This brief looks among 13 crystals of three elements for one with a minimum direct gap of 3.48 eV, with a tolerance of 0.20 eV. Runs use B3LYP in the unnamed code, one candidate at a time. All calculations start from structures relaxed with PBE.

The table shows the mean atomic mass, which is known for all candidates.

| candidate | structure | mean atomic mass (u) |
|---|---|---|
| HfCdO3 | Cm | 67.8 |
| Sc2Ge2Te5 | Cm | 97.0 |
| ScIn5N6 | Pmm2 | 58.6 |
| HfSi6C7 | R3m | 30.8 |
| In2Si2O7 | C2/m | 36.2 |
| Lu2Si2O7 | C2/m | 47.1 |
| Al2BiAs | P-4m2 | 84.5 |
| Sc2Si2O7 | C2/m | 23.5 |
| Zr3HfO8 | Immm | 48.3 |
| Al5AsP4 | R3m | 33.4 |
| CdSiO3 | Cm | 37.7 |
| AlIn5N6 | Pmm2 | 57.1 |
| CdSnO3 | Cm | 55.8 |

For crystals of three elements, earlier results show mean atomic mass and minimum direct gap mostly moving in opposite directions: a higher mean atomic mass usually means a smaller minimum direct gap. I pick candidates accordingly.

Starting with CdSiO3, I obtain 1.58 eV.

Since the value falls short, I move to a lower mean atomic mass and choose Sc2Si2O7 (23.5 u). The result is 6.67 eV.

From a straight line through the two latest results, the target lies near a mean atomic mass of 32.4 u. Al5AsP4, with 33.4 u, is closest and gives 3.58 eV.

The result is close enough to 3.48 eV. I take this crystal as the answer.